At which biaxial strain in the (0001) plane does the strain normal to the plane of ZnCdSeS (P3m1) come to −0.939 %, within 0.200 %? We answer this with calculations using SevenNet-0 in SevenNet 0.13.0. Only the settings -2.4, -1.2, +1.2 and +2.4 % were available for the calculations.

At −1.2 %, the first calculation gives 0.924 %.

The value so far is too high. Since a crystal that is stretched in a plane usually gets thinner across it, the next setting should lie on the side that corrects this, so we try +2.4 %, which gives −1.827 %.

Going by a straight line through the last two runs, the target lies at about +1.2 %. So the next run is at +1.2 %, the nearest possible setting, which gives −0.914 %.

That is close enough to the target of −0.939 %, and the search stops after three runs.

Below is the full list of runs from this part of the work, in chronological order.

| strain (%) | normal strain (%) |
|---|---|
| −1.2 | 0.924 |
| 2.4 | −1.827 |
| 1.2 | −0.914 |